Which of 14 crystals of three elements has a density of 1.78 g/cm³, within 0.20 g/cm³? Candidates are calculated one after another with PBE, run in VASP. Known in advance for all candidates is the mean atomic mass, given in the following table.

| candidate | mean atomic mass (u) |
|---|---|
| Al3BN2 (P-3m1) | 20.0 |
| Zn3BiO (Pm-3m) | 84.2 |
| Na2PS (P6/mmm) | 27.3 |
| GdY2O2 (P6/mmm) | 73.4 |
| SmZn3I2 (R-3m) | 100.0 |
| TaAl5B (P4/mmm) | 46.7 |
| AlBAs2 (I-42d) | 46.9 |
| Mg2BeS3 (Pmmm) | 25.6 |
| Ti2SiGe2 (P-3m1) | 53.8 |
| Be3CdSe4 (P4/mmm) | 56.9 |
| TiBrF3 (R3m) | 37.0 |
| MgCd2S3 (P-3m1) | 57.6 |
| Sm3RhB (P-6m2) | 113.0 |
| Zn2SnN (P-6m2) | 65.9 |

The choice was guided by earlier results for crystals of three elements: where the mean atomic mass is higher, the density is mostly higher as well. The first candidate is Na2PS, with a density of 1.99 g/cm³. The value lies above the target. A lower mean atomic mass is therefore sought, and Mg2BeS3, at 25.6 u, gives 1.83 g/cm³. This crystal meets the target. The search was completed in two runs.